**The Debye temperature of crystals that contain caesium and the choice of a suitable crystal**

Among 12 crystals that contain caesium, one is sought whose Debye temperature equals 185.56 K within 3.00 K. The candidates are calculated one after the other with PBE in GPAW.

The following table gives the mean atomic mass of all candidates, as known beforehand.

| candidate | structure | mean atomic mass (u) |
|---|---|---|
| Cs2SrPbF6 | Fm-3m | 67.5 |
| CsRbF2 | R-3m | 64.1 |
| CsPbF3 | cubic perovskite | 79.4 |
| Cs3Br2Cl | P-6m2 | 99.0 |
| Cs2SnF6 | P-3m1 | 55.4 |
| CsPbBr3 | cubic perovskite | 116.0 |
| CsCdIF2 | Pmmm | 82.0 |
| Cs2SiF6 | Fm-3m | 45.3 |
| Cs2ScInF6 | Fm-3m | 54.0 |
| Cs2GePbI6 | P4/m | 130.7 |
| CsSnI2Cl | Pmmm | 108.2 |
| CsNaF2 | R-3m | 48.5 |

The choice is guided by earlier results for crystals that contain caesium: where the mean atomic mass is higher, the Debye temperature mostly takes a smaller value.

1. The search begins with Cs2ScInF6. Its Debye temperature is calculated to be 190.37 K.
2. The result lies above the target. The next choice is therefore CsRbF2, whose mean atomic mass of 64.1 u is higher. Its result is 184.75 K.

This lies within the tolerance, and the crystal is accordingly the one sought.